Matching the volume per atom of Zn3SeS2 (P3m1) to a goal through the biaxial strain in the (0001) plane

We want to find the biaxial strain in the (0001) plane at which Zn3SeS2 (P3m1) has a volume per atom of 19.43 Å³, give or take 0.06 Å³. To find it, we run PBEsol calculations in VASP 6.6.1. The available settings are limited to -4.5, -3, -1.5 and 0 %.

The first run, at 0 %, gives 20.26 Å³. Our current value is too high, and stretching a crystal usually gives it more volume. The search therefore moves to -1.5 %, which gives 19.85 Å³. A straight line through the last two runs reaches the target at about -3.0 %. The nearest setting available is -3 %, which gives 19.44 Å³. That is within the tolerance, so the search ends here.